The question addressed here is at which share of Se replaced by Te the density of Sb4Se3S3 (P2_1/m) reaches 5.22 g/cm³, within 0.01 g/cm³, and it is answered by r2SCAN+D3(BJ) calculations in VASP. Calculations are available only at 0, 16.7, 66.7, 83.3 and 100 %, so the answer can be given only in terms of these settings.

A first calculation at 83.3 % gives a value of 5.40 g/cm³.

The value lies above the target, but one run alone cannot show which way to go, and a second run at 100 % therefore follows. It gives 5.47 g/cm³.

From a straight line through the last two results, the target should be reached at about 40 %, and the run at the nearest available setting, 16.7 %, yields 5.29 g/cm³.

The change went the right way without going far enough, so a run further along, at 0 %, follows. It gives 5.22 g/cm³.

This falls within the tolerance around the target of 5.22 g/cm³, so the search closes after four runs.